Crystals of two elements: crystal with a given effective electron mass

Target: an effective electron mass of 0.12 mₑ within 0.02 mₑ. Candidates: 11 crystals of two elements. Calculations: PBE+SOC, FLEUR, one at a time. The crystal structures were relaxed beforehand with PBEsol. Values of band gap from earlier calculations are as follows.

| candidate | structure | band gap (eV) |
|---|---|---|
| BeS | zinc blende | 3.1 |
| CsBr | rock salt | 4.3 |
| Mg3P2 | P-3m1 | 1.2 |
| SrS | rock salt | 2.4 |
| CdF2 | fluorite | 3.1 |
| GeO2 | rutile | 1.6 |
| CdS | zinc blende | 1.1 |
| KBr | rock salt | 4.3 |
| ZrO2 | P4_2/nmc | 4.1 |
| RbBr | rock salt | 4.2 |
| CaBr2 | Pnnm | 4.4 |

In earlier results for crystals of two elements, the effective electron mass is mostly larger where the band gap is larger. This is used to select among the candidates.

Run 1, KBr: 0.38 mₑ. The result exceeds the target. Next: SrS, whose band gap is smaller (2.4 eV). Result: 0.41 mₑ. With SrS, the result moved away from the target. The rule of thumb fails here, so band gap is not the only factor. The search continues. Since the last result is too high, the next candidate has a smaller band gap: CdS, at 1.1 eV, giving 0.13 mₑ. The result matches the target 0.12 mₑ, so this is the crystal looked for. The search stops after three runs.